Calculations with PBE+D3(BJ), run in VASP, can tell us at which biaxial strain in the (0001) plane the band gap of GaIn3Se3S (P3m1) comes to 0.26 eV, within a tolerance of 0.03 eV. Only the following settings can be computed: -2.4, -1.2, 0 and +1.2 %.

We begin at 0 %, which gives 0.47 eV. That is too high, and a single run does not show which way to move, so a second run is made at −2.4 %. It gives 0.91 eV. A linear estimate from the last two runs puts the target near +1.1 %. The nearest setting we can use is +1.2 %, and it yields 0.26 eV. The target of 0.26 eV has now been reached closely enough, and the search finishes after three runs.